The search determines the shear strain between [110] and [001] at which the mean nearest-neighbour distance of ZnTe (zinc blende) reaches 2.6496 Å to within 0.0006 Å, using MACE-MPA-0+D3(BJ) calculations in MACE 0.3.16. Results are available solely for 0, +1.2, +2.4 and +3.6 %.

The first run, at +3.6 %, gives 2.6374 Å. With the first run at the end of the range already too low, the remaining candidates lie on one side. Of these, +2.4 % comes next and gives 2.6411 Å.

A linear estimate places the target at about -0.4 %. The run at the nearest setting, 0 %, yields 2.6494 Å. The target of 2.6496 Å is thus met within the tolerance.